### Tuning the minimum direct gap of NaBr (rock salt) by thickness of a film with (110) faces

We seek the thickness of a film with (110) faces that brings the minimum direct gap of NaBr (rock salt) to 3.934 eV. The tolerance is 0.010 eV. Calculations use PBEsol in VASP. Calculations are available only at 4.2, 8.4, 12.5 and 16.7 Å.

The search begins at 8.4 Å, with a result of 3.694 eV.

Too low so far. With one run, the way is unclear. We test 4.2 Å, which gives 3.933 eV. It matches the target of 3.934 eV within the tolerance. No further runs are needed.